Calculations with PBE in Quantum ESPRESSO 7.5 were used to determine at which thickness of a film with (11-20) faces the density of states near the Fermi level of Nb2MoCN2 (P-6m2) comes to 0.647 states/eV per atom, within 0.010 states/eV per atom. Runs are available at 4.4, 5.9, 7.4 and 8.9 Å and at no other settings, which means the setting in question can only be one of these.

The initial run is made at 8.9 Å and gives 0.491 states/eV per atom. With the first run placed at an extreme setting and its result too low, the remaining choices all lay on one side of it. The search therefore continued with 5.9 Å, and the result there was 0.653 states/eV per atom. This satisfies the tolerance, and the search is complete.